**Screening crystals that contain lithium for a target maximum zone-centre phonon frequency without LO shift**

The task is to find, among 9 crystals that contain lithium, a crystal whose maximum zone-centre phonon frequency without LO shift is 540 cm⁻¹ within 20 cm⁻¹. Each candidate is computed in turn with PBE in Quantum ESPRESSO.

The mean atomic mass of each candidate is already known and listed below.

\begin{tabular}{lrr}
\hline
candidate & structure & mean atomic mass (u) \\
\hline
Li8PbO6 & R-3 & 23.9 \\
LiRhO2 & R-3m & 35.5 \\
Li2CO3 & C2/c & 12.3 \\
LiCd2Ru & Heusler & 83.2 \\
LiF & wurtzite & 13.0 \\
KLi7O4 & P-43m & 12.6 \\
CsLi3O2 & P-3m1 & 31.0 \\
CaLiGaF6 & P-31c & 25.6 \\
LiAu & CsCl type & 102.0 \\
\hline
\end{tabular}

To guide the choice, we use a trend from earlier results for crystals that contain lithium: those with a higher mean atomic mass mostly have a lower maximum zone-centre phonon frequency without LO shift. Starting with KLi7O4, the calculation gives a maximum zone-centre phonon frequency without LO shift of 601 cm⁻¹. Too high, then. Next is LiF, whose mean atomic mass of 13.0 u is higher, and it yields 523 cm⁻¹. Here we have found the crystal in question, and no further run is needed.